## Selection from crystals that contain magnesium by band gap

Which of 9 crystals that contain magnesium has a band gap of 6.627 eV, within 0.200 eV? The band gap is calculated for one candidate at a time with PBE0@PBE in GPAW. Before these calculations, all structures were relaxed with PBE. The mean atomic mass of each candidate is already known and is listed below.

| candidate | structure | mean atomic mass (u) |
|---|---|---|
| KMgF3 | cubic perovskite | 24.1 |
| MgPb4Se2S3 | Cm | 110.7 |
| MgSiN2 | P3m1 | 20.1 |
| MgWH2O5 | P-1 | 32.2 |
| MgZn3O4 | Pm-3m | 35.6 |
| Mg2B2O5 | P-1 | 16.7 |
| MgHfZnSiO6 | R3 | 39.2 |
| Mg5HgO6 | C2/m | 34.8 |
| MgCdTe2 | R3m | 98.0 |

In earlier results for crystals that contain magnesium, the band gap is mostly smaller when the mean atomic mass is higher. This is used to choose the next candidate.

1. Starting with Mg2B2O5 gives a band gap of 7.727 eV.
2. The result exceeds the target. Next is a crystal with a higher mean atomic mass, MgWH2O5 (32.2 u), which gives 7.194 eV.
3. Linear estimate: mean atomic mass about 48.7 u. Nearest remaining candidate: MgHfZnSiO6, at 39.2 u. Result: 6.505 eV.

This is the crystal that was looked for, after three runs.